Which of 11 point defects in crystals that contain sulfur has a change in volume per atom of 0.6 %, within 0.1 %? We calculate the change in volume per atom one candidate at a time with MACE-MPA-0+D3(BJ) in MACE. Earlier calculations give the distance to the site's neighbours of each candidate, listed below.

```
candidate,crystal structure,defect,mean distance to neighbours (Å)
ZrHf3Se3S5,Pm,"I-doped, cell of 24 atoms",2.95
TiSnS4,P-3m1,"Sb-doped, cell of 24 atoms",2.60
WMoSe3S,P3m1,"As-doped, cell of 24 atoms",2.54
Ga6In2Se5S3,P3m1,16.7% Cd,2.61
Mg6ZnS7,R-3m,5.56% Al,2.45
Zn4SeS3,P-43m,"Ga-doped, cell of 32 atoms",2.34
ZnS,wurtzite,"Ir-doped, cell of 36 atoms",2.30
W2SeS3,Cm,"P-doped, cell of 36 atoms",2.39
W4Se3S5,P3m1,"Mo-doped, cell of 36 atoms",2.47
TaCuS3,Pnma,"Nb-doped, cell of 40 atoms",2.56
Mo2Se3S,P3m1,"P-doped, cell of 24 atoms",2.40
```

Among point defects in crystals that contain sulfur, a larger distance to the site's neighbours has mostly gone with a larger change in volume per atom in earlier results. We use that to guide the choice. The search begins with P-doped W2SeS3. Its change in volume per atom is -0.3 %. Below the target. Mo-doped W4Se3S5 has a larger distance to the site's neighbours, 2.47 Å, and gives 0.0 %. From a straight line through the last two results, the target lies at a distance to the site's neighbours of about 2.63 Å. The best match left is Ga6In2Se5S3 with 16.7% Cd, with 2.61 Å, and it gives 0.6 %. This crystal meets the requirement, which finishes the search after three runs.